## Locating a crystal with a set effective hole mass among crystals of two elements

Task: find which of 10 crystals of two elements has an effective hole mass of 1.05 mₑ, within 0.03 mₑ. The effective hole mass is calculated for one candidate at a time with rSCAN in VASP.

Starting point: band gap per candidate, from earlier calculations.

| candidate | structure | band gap (eV) |
|---|---|---|
| ZnSe | zinc blende | 1.8 |
| HfO2 | rutile | 4.5 |
| CdTe2 | Pa-3 | 0.7 |
| BeSe | zinc blende | 3.1 |
| InP | zinc blende | 1.0 |
| AlP | zinc blende | 1.9 |
| CdTe | wurtzite | 1.1 |
| HfO2 | Pnma | 3.9 |
| ZnS | zinc blende | 2.7 |
| OsAs2 | Pnnm | 0.8 |

The choice of candidates follows a trend seen earlier for crystals of two elements. Where the band gap is larger, the effective hole mass is mostly larger as well. Run 1: BeSe, 0.37 mₑ. Below target. The next candidate, HfO2 (rutile), has a larger band gap of 4.5 eV and returns 1.93 mₑ. A straight line through the last two results puts the target at a band gap of about 3.7 eV. Of the remaining candidates, HfO2 (Pnma) (3.9 eV) is nearest. It gives 1.05 mₑ. The value agrees with 1.05 mₑ within tolerance, which identifies this crystal as the one being searched for.